A target formation energy among crystals of space group Cm

The runs below search 8 crystals of space group Cm for one with a formation energy of −1.37 eV/atom, within 0.09 eV/atom. Candidates are taken in turn, and each is calculated with PBEsol in CP2K 2026.2.

The table below gives the mean atomic mass of each candidate, which was already known before the search began.

```
candidate      mean atomic mass (u)
NbW4Si7Ge3                     82.9
ZrTi2Pb3O9                     63.5
Zr2HfTi4TaSi8                  59.9
Hf2CoPt3Si4                   111.3
Y2SiGeO7                       35.5
Sb4Te3Se2S                    106.0
Al2Ga3InAs6                    69.0
MgCd2CoO4                      46.5
```

The choice of candidates followed a trend seen in earlier results for crystals of space group Cm, where a higher mean atomic mass mostly comes with a higher formation energy. Calculating Sb4Te3Se2S first yields a formation energy of 0.03 eV/atom. Being above the target, this calls for a lower mean atomic mass. The next candidate is therefore Al2Ga3InAs6, whose mean atomic mass of 69.0 u leads to −0.31 eV/atom. Since the value lies above the target, the search moves to a lower mean atomic mass and takes MgCd2CoO4 (46.5 u), which yields −1.26 eV/atom. A linear estimate from the last two results suggests a mean atomic mass of about 43.9 u. Among the crystals not yet calculated, Y2SiGeO7 is the closest, at 35.5 u, and its result is −2.95 eV/atom. The search ended after four runs without a match. Taken together, the results so far and the rule that guided the search point to a crystal with a mean atomic mass between 35.5 u and 46.5 u, but none of the untried candidates falls in that range. The closest result was that of MgCd2CoO4, at −1.26 eV/atom.